To find the pressure at which the lattice parameter a of Y2Br3N (Ibam) is 6.8214 Å, within 0.0100 Å, I ran a series of calculations with SevenNet-l3i5 in SevenNet 0.13.0. Runs are possible only at 0, 1.5, 3 and 4.5 GPa, so that is the set of settings to choose from.

I started at 0 GPa and got 7.0249 Å. Since the value was too high and pressure usually shortens the lattice parameters, the sensible next step was 3 GPa. It gave 6.8798 Å. Drawing a straight line through the last two results puts the target at roughly 4.2 GPa. The closest setting I could use was 4.5 GPa, and there the result was 6.8192 Å. Since this lies within the tolerance, the search was complete after three runs.